We looked for the pressure at which the lattice parameter c of AlS (P6_3/mmc) comes to 14.7794 Å, give or take 0.0500 Å. All runs were done with r2SCAN+D3(BJ) in the unnamed plane-wave code. We only have calculations at 0, 1.5, 3 and 6 GPa, so those are the settings to choose from.

The search begins at 0 GPa, with a result of 15.8559 Å.

The value so far is too high. Since pressure usually shortens the lattice parameters, the next setting to try is 3 GPa, which gives 15.1202 Å.

The direction was right, the distance not yet. The next run, at 6 GPa, gives 14.7560 Å.

That counts as a match for the target, and the search ends here after three runs.